**PdPt7Si7Ge (Pm): adjusting strain along [001] under uniaxial stress to reach a given volume per atom**

The task in this entry is to find the strain along [001] under uniaxial stress at which the volume per atom of PdPt7Si7Ge (Pm) comes to 15.26 Å³, with a tolerance of 0.01 Å³. I use r2SCAN in VASP. The available settings are limited to -0.75, 0, +0.75 and +1.5 %. No other settings can be run.

A first calculation at 0 % yields 15.23 Å³. The value so far is too low. Since stretching a crystal usually gives it more volume, I move to +0.75 %, which gives 15.26 Å³. With this value inside the tolerance, the search is complete after two runs.